At which biaxial strain in the (001) plane does the band gap of MgSb2O6 (P4_2/mnm) reach 1.108 eV, within 0.030 eV? Calculations with PBE in VASP 6.6.1 answer this. The available settings are limited to -1.5, 0, +1.5 and +3 %.

Starting at 0 % gives a value of 1.027 eV. This is too low, and one run does not show which way to go. A second run at +1.5 % gives 0.905 eV. A linear estimate from the last two results puts the target near -1.0 %. The closest setting is -1.5 %, which gives 1.155 eV. Settings -1.5 % and 0 % are neighbours, and the target of 1.108 eV lies between their results. Neither result falls within the tolerance. The closest is -1.5 %, with 1.155 eV. A linear interpolation between the two reaches the target at about -0.9 %.